Among 14 crystals of space group Cmmm that contain platinum, which one has a net spin moment per atom of 0.5 μB, within 0.1 μB? Calculations with PBEsol in Quantum ESPRESSO 7.5 check one candidate at a time. We already have the density of states near the Fermi level of each candidate from earlier calculations. They are listed below.

| candidate | DOS within 0.2 eV of the Fermi level (states/eV per atom) |
|---|---|
| MnFePdPt | 0.950 |
| Fe2CoPt | 0.887 |
| FeNi2Pt | 1.016 |
| Fe2CoNi2Pt3 | 0.642 |
| Mn3Zn4Pt | 0.650 |
| Co3Cu2Pt | 1.234 |
| Fe2Ni2PdPt3 | 0.841 |
| Fe2NiPt | 0.619 |
| Co2NiPt | 1.087 |
| Fe4Co5Pt | 0.925 |
| Fe2PdPt | 0.645 |
| MnFe2Ni2Pt3 | 0.895 |
| MnNi2Pt3Ru2 | 1.488 |
| Fe4Co2NiPt | 1.003 |

The rule for crystals of space group Cmmm that contain platinum is simple. A higher density of states near the Fermi level mostly comes with a smaller net spin moment per atom. So density of states near the Fermi level guides the search. MnFe2Ni2Pt3 is calculated first. Its net spin moment per atom is 1.4 μB. The result is above the target. We pick a crystal with a higher density of states near the Fermi level. This is Co3Cu2Pt, at 1.234 states/eV per atom. It gives 0.9 μB. The last two results give a straight line. The target lies at a density of states near the Fermi level of about 1.505 states/eV per atom. Of the candidates left, MnNi2Pt3Ru2 is closest (1.488 states/eV per atom). It gives 0.3 μB. Step back over the results. The rule and the values so far bound the density of states near the Fermi level from 1.234 states/eV per atom to 1.488 states/eV per atom. No untried candidate fits inside these bounds. Best value reached: 0.3 μB, for MnNi2Pt3Ru2. Runs made in total: three runs.